We screened 13 crystals of space group Cmmm for a net spin moment per atom of 1.19 μB, within 0.07 μB, by calculating one candidate at a time with PBEsol in the unnamed plane-wave code. The following table lists the candidates together with their density of states near the Fermi level, taken from earlier calculations.

\begin{tabular}{lr}
\hline
candidate & DOS within 0.2 eV of the Fermi level (states/eV per atom) \\
\hline
Mn7Co & 1.59 \\
ZrHfV2N4 & 0.73 \\
ZrHfCo4Ni4 & 1.02 \\
Fe7Pt & 0.66 \\
VMnO4 & 0.48 \\
VWO4 & 0.55 \\
MoSnO4 & 0.33 \\
Fe5Ni & 1.04 \\
NbVO4 & 0.57 \\
Ni3Pd & 1.62 \\
MnCrO4 & 0.35 \\
TiTaO4 & 0.54 \\
Li2FeCl4 & 0.59 \\
\hline
\end{tabular}

The selection relied on a trend observed earlier for crystals of space group Cmmm: where the density of states near the Fermi level was higher, the net spin moment per atom was mostly larger as well.

The search started with MnCrO4 and obtained 0.15 μB. This result was too low, so a crystal with a higher density of states near the Fermi level was taken next: ZrHfCo4Ni4, with 1.02 states/eV per atom, gave 0.61 μB. The result fell short of the target, so a candidate with a higher density of states near the Fermi level was calculated next. For Mn7Co, with 1.59 states/eV per atom, the result was 1.16 μB. This crystal was therefore identified as the one sought, and the search ended after three runs.